Candidates from crystals of two elements for a given mean nearest-neighbour distance

Question: which of 12 crystals of two elements has a mean nearest-neighbour distance of 2.6807 Å, within 0.0400 Å? The mean nearest-neighbour distance is calculated for one candidate at a time, with PET-OMat-S in UPET 0.3.1. Already available for all candidates is the mean atomic mass:

```json
[
  {"candidate": "Zr2Si", "structure": "I4/mcm", "mean atomic mass (u)": 70.18},
  {"candidate": "CeO2", "structure": "fluorite", "mean atomic mass (u)": 57.37},
  {"candidate": "SbAs3", "structure": "Pm", "mean atomic mass (u)": 86.63},
  {"candidate": "MgAg2", "structure": "Cmcm", "mean atomic mass (u)": 80.02},
  {"candidate": "FeCo8", "structure": "I4/mmm", "mean atomic mass (u)": 58.59},
  {"candidate": "As3N5", "structure": "Imm2", "mean atomic mass (u)": 36.85},
  {"candidate": "Sc3N2", "structure": "R-3m", "mean atomic mass (u)": 32.58},
  {"candidate": "Lu2C3", "structure": "I-43d", "mean atomic mass (u)": 77.19},
  {"candidate": "NbW", "structure": "P4/mmm", "mean atomic mass (u)": 138.37},
  {"candidate": "MgPb", "structure": "R-3m", "mean atomic mass (u)": 115.75},
  {"candidate": "AlPt", "structure": "CsCl type", "mean atomic mass (u)": 111.03},
  {"candidate": "Ba2N", "structure": "R-3m", "mean atomic mass (u)": 96.22}
]
```

Choice of candidate uses a trend from earlier results: among crystals of two elements, those with a higher mean atomic mass mostly have a larger mean nearest-neighbour distance.

The first calculation, for FeCo8, gives 2.4593 Å. To bring the value up, Lu2C3 is chosen (mean atomic mass 77.19 u, higher). Result: 1.7863 Å. Contrary to the guide, Lu2C3 gives a result further from the target. The search goes on with the mean atomic mass as a rough pointer only. To bring the value up, NbW is chosen (mean atomic mass 138.37 u, higher). Result: 2.6979 Å. Close enough to 2.6807 Å, so this crystal is the answer. Stopped after three runs.